## Finding the pressure that gives Zn4TeS3 (Cm) a set density

Goal: a density of 5.00 g/cm³ ± 0.03 g/cm³ for Zn4TeS3 (Cm), by varying the pressure. Calculations: PBE, VASP. Only the settings 0, 2, 4, 6 and 8 GPa are available for runs.

First, at 6 GPa, the result is 4.89 g/cm³.

The current value is too low. As pressure raises the density, 8 GPa is the setting to try next. It gives 5.01 g/cm³. This lies within the tolerance. Done after two runs.